The biaxial strain in the (001) plane at which the mean nearest-neighbour distance of MgZn4O5 (C2/m) equals 2.111 Å, to within 0.002 Å, is found by calculations in VASP 6.6.1 with PBEsol. The calculations are restricted to the settings -1.5, -1, -0.5 and 0 %.

Starting at 0 % gives 2.118 Å. With the value too high, the next setting is chosen on the side indicated by physics: stretching a crystal usually moves its atoms apart. This gives -1 %, with the result 2.108 Å. The linear estimate from the last two runs is about -0.70 %. The next run is at the nearest setting, -0.5 %, and gives 2.117 Å. No setting meets the tolerance. The target 2.111 Å lies between the results for -1 % and -0.5 %, which are neighbours, but neither result is close enough. The closest is -1 %, with 2.108 Å. A straight line between the two results reaches the target at about -0.83 %.